We wish to identify which of 11 crystals that contain aluminium comes within 3 GPa of an elastic constant C13 of 106 GPa. Each candidate is calculated separately in GPAW with LDA.

For each candidate, the formation energy is known from earlier calculations and is shown below.

| candidate | structure | formation energy (eV/atom) |
|---|---|---|
| Al2BiAs | P3m1 | -0.13 |
| AlIn2AsP2 | I-4m2 | -0.33 |
| ScAlN2 | R-3m | -1.88 |
| AlInCdSe4 | I-4 | -0.66 |
| ScAlGaN3 | P3m1 | -1.36 |
| Al2BAs2P | I-4m2 | -0.21 |
| Al2SbAs | R3m | -0.28 |
| AlIn2SbAs2 | P3m1 | -0.18 |
| AlCuO2 | R-3m | -2.35 |
| AlGa2P2N | I-4m2 | -0.38 |
| GaAlP2 | P3m1 | -0.49 |

Earlier results for crystals that contain aluminium show that those with a higher formation energy mostly have a lower elastic constant C13. We use this trend to guide our choice. We begin with AlGa2P2N. Its elastic constant C13 comes out as 89 GPa. The result falls short of the target. Following the rule of thumb, we move to a lower formation energy and calculate AlInCdSe4, whose formation energy is -0.66 eV/atom. The result is 30 GPa. Here the rule of thumb fails: the result for AlInCdSe4 is further from the target. The formation energy is a useful guide, but not a complete one. We are below the target, so we look for a lower formation energy. The choice falls on AlCuO2, with -2.35 eV/atom, which gives 108 GPa. This is the crystal we were looking for, and the search ends here after three runs.